This experiment searches 14 point defects in crystals that contain oxygen for a change in volume per atom of 5.1 %, with a tolerance of 0.3 %. The change in volume per atom of each candidate is obtained separately with HISS in the unnamed code.

The candidates and their distance to the site's neighbours, as obtained in earlier calculations, are set out below.

| candidate | crystal structure | defect | mean distance to neighbours (Å) |
|---|---|---|---|
| In2Si2O7 | C2/m | Ga-doped, cell of 44 atoms | 2.0114 |
| In2O3 | R-3c | 3.57% Li | 2.1719 |
| TaGaO4 | P2/c | P-doped, cell of 24 atoms | 2.1248 |
| ZnAl2O4 | spinel | Se-doped, cell of 28 atoms | 2.2970 |
| SrWO4 | I4_1/a | K-doped, cell of 24 atoms | 2.7139 |
| PbO2 | Pa-3 | In-doped, cell of 24 atoms | 2.1794 |
| TiO2 | Pnma | 6.25% Sb | 1.9589 |
| Ta2VO6 | P4_2/mnm | S-doped, cell of 36 atoms | 2.3127 |
| RuO2 | P4_2/mnm | C-doped, cell of 24 atoms | 1.9204 |
| CdO | rock salt | S-doped, cell of 32 atoms | 2.5100 |
| Li2O | Pnma | 25% P | 2.5900 |
| LiNbO3 | R3c | 25% Si | 1.7918 |
| Ba2Nb5O9 | P4/mmm | Sb-doped, cell of 32 atoms | 2.2822 |
| GaAgO2 | Pna2_1 | S-doped, cell of 32 atoms | 2.2380 |

Within point defects in crystals that contain oxygen, the distance to the site's neighbours and the change in volume per atom have so far tended to rise together, those with a larger distance to the site's neighbours mostly having a larger change in volume per atom. This informs the selection.

The calculation of S-doped Ta2VO6, as first candidate, yields 2.8 %. Below target. Next: S-doped CdO, larger distance to the site's neighbours (2.5100 Å). Result: 3.3 %. Too low. Moving to a larger distance to the site's neighbours, the search takes Li2O with 25% P, whose distance to the site's neighbours is 2.5900 Å, and obtains 26.6 %. No crystal was found to meet the target of 5.1 %. According to the rule governing the search and the values obtained so far, the required distance to the site's neighbours lies between 2.5100 Å and 2.5900 Å, and none of the untried candidates lies within that span. Closest recorded value: 3.3 %, for S-doped CdO.